## A target Young's modulus among crystals of four elements

The search covers 12 crystals of four elements. The target is a Young's modulus of 216.3 GPa with a tolerance of 6.0 GPa, and each candidate is calculated singly with MACE-MPA-0 in MACE 0.3.16.

Earlier calculations give the volume per atom of each candidate. The values are listed below.

```
candidate    structure  volume per atom (Å³)
ScCuSO            Pmm2                  14.7
Si2GeSn3O12         P2                  15.0
Co2PtRuSi8        Pmmm                  14.2
ZrPtSiGe          Pmm2                  17.2
Ca2SiGeO6        Fm-3m                  10.0
Al2SiSnO6           R3                  10.2
ZrHfTi2Si4          Pm                  16.2
ZrZnB2O6           R-3                  10.3
Sc2TiGeO7           Cm                  13.2
TiRuWN3             Pm                  10.1
Ga5SbAs2N2          P1                  19.1
Lu2CoRuC2         Pmmm                  14.8
```

In crystals of four elements, the Young's modulus and the volume per atom have mostly varied in opposite directions in earlier results. The search relies on this tendency when choosing candidates. The search starts with Co2PtRuSi8, which gives 93.4 GPa. Since the result is too low, a candidate with a smaller volume per atom is chosen. Ca2SiGeO6 has a volume per atom of 10.0 Å³ and gives 329.0 GPa. The target lies below this value. The next crystal should have a larger volume per atom, and Sc2TiGeO7, at 13.2 Å³, is chosen. Its result is 136.5 GPa. Too low a value calls for a smaller volume per atom. The candidate TiRuWN3, with 10.1 Å³, is calculated next and gives 205.3 GPa. The search ends without a match. The results so far and the rule that guided the search put the volume per atom of the wanted crystal between 10.0 Å³ and 10.1 Å³. None of the untried candidates falls in that range. The closest result was that of TiRuWN3, at 205.3 GPa.